**Formation energy among crystals that contain barium**

Among 12 crystals that contain barium, one is sought whose formation energy equals -2.16 eV/atom, to within 0.09 eV/atom. Candidates are calculated one after another with optB86b-vdW, using VASP. For each candidate the volume per atom is known from prior calculations, as set out below.

| candidate | structure | volume per atom (Å³) |
|---|---|---|
| BaRu2As2 | I4/mmm | 21.1 |
| Ba2TlRuO6 | Fm-3m | 14.6 |
| BaZn2As2 | I4/mmm | 22.8 |
| BaZnSi | P6_3/mmc | 26.5 |
| BaSe3 | Cmcm | 32.5 |
| Ba2GeSnO6 | P4/mmm | 13.3 |
| Ba2AlRuO6 | Fm-3m | 12.3 |
| Ba2GePbO6 | P4/mmm | 14.4 |
| BaMg2O3 | Immm | 13.2 |
| Ba2HfGeO6 | P4/mmm | 13.4 |
| BaSe3 | C2/m | 28.8 |
| BaSe3 | P4/mbm | 26.7 |

Prior results for crystals that contain barium suggest that the formation energy is mostly higher where the volume per atom is larger, and the search makes use of this relation. The initial candidate, BaRu2As2, gives a value of -0.67 eV/atom. Because this value is above the target, the next calculation concerns Ba2AlRuO6, whose volume per atom is smaller, at 12.3 Å³. It returns -2.54 eV/atom. The last two results, taken along a straight line, suggest a volume per atom near 14.1 Å³. Among those not yet calculated, Ba2GePbO6 comes closest at 14.4 Å³. Its result is -2.13 eV/atom. With this value the search is complete, as this crystal meets the requirement.